Selecting from crystals that contain lead by effective electron mass

Among 11 crystals that contain lead, we seek one with an effective electron mass of 0.71 mₑ ± 0.01 mₑ, computing candidates in turn with GLLB-SC using GPAW. All crystal structures had been relaxed with rev-vdW-DF2 prior to these calculations. Earlier calculations give the band gap of each candidate:

| candidate | band gap (eV) |
|---|---|
| ZnPbSe2 (P3m1) | 1.3 |
| Sn3PbO4 (Cm) | 2.6 |
| SiPbP2 (R3m) | 0.8 |
| ZnPbO2 (P4mm) | 3.2 |
| Ge3PbSe2S2 (Imm2) | 0.7 |
| MgPb3O4 (I4mm) | 4.0 |
| PbZrO3 (P4mm) | 4.3 |
| ZnPbTe2 (P3m1) | 0.6 |
| CaPbCl4 (P4/nmm) | 5.6 |
| SnPbO3 (P4mm) | 2.9 |
| MgPbS2 (R3m) | 2.7 |

Guided by earlier results, in which crystals that contain lead with a larger band gap mostly show a larger effective electron mass, the search proceeds accordingly.

MgPbS2 is tried first, with an effective electron mass of 0.61 mₑ.

To raise the result, the next candidate has a larger band gap: MgPb3O4 at 4.0 eV, yielding 0.51 mₑ.

The result of MgPb3O4 moved away from the target, against the rule of thumb, so the band gap is not all that counts. The search continues. To raise the result, the next candidate has a larger band gap: CaPbCl4 at 5.6 eV, yielding 0.71 mₑ.

This crystal is the one sought, and the search ends.